# Volume per atom of Ni3Sn2Sb2 (Cm) as a function of biaxial strain in the (001) plane

Aim: find the biaxial strain in the (001) plane at which Ni3Sn2Sb2 (Cm) has a volume per atom of 17.354 Å³, within 0.020 Å³. Method: PBEsol, run in VASP. No setting other than -2.4, -1.6, -0.8 and 0 % can be run.

A first run is made at 0 %. It gives 17.767 Å³. So far the result is too high. It is known that stretching a crystal usually gives it more volume. The search therefore moves to −1.6 %, which gives 17.483 Å³.

A straight line through the last two runs reaches the target at about −2.33 %. The nearest available setting, −2.4 %, gives 17.358 Å³. This lies close enough to the target of 17.354 Å³, and the search stops after three runs.